At which strain along [111] under uniaxial stress does the minimum direct gap of BeSe (zinc blende) reach 4.969 eV, within 0.010 eV? rSCAN calculations in VASP 6.6.1 answer this. You can run the calculation at -3.6, -2.4, -1.2 and 0 %, but at no other setting.

We start at -2.4 % and obtain 4.878 eV. Since one run cannot tell which way raises the value, the next run is at -3.6 %, giving 4.760 eV.

A linear estimate based on the last two runs gives about -1.5 %. The closest setting available is -1.2 %, with 4.970 eV. The result is close enough to 4.969 eV, and the search ends here.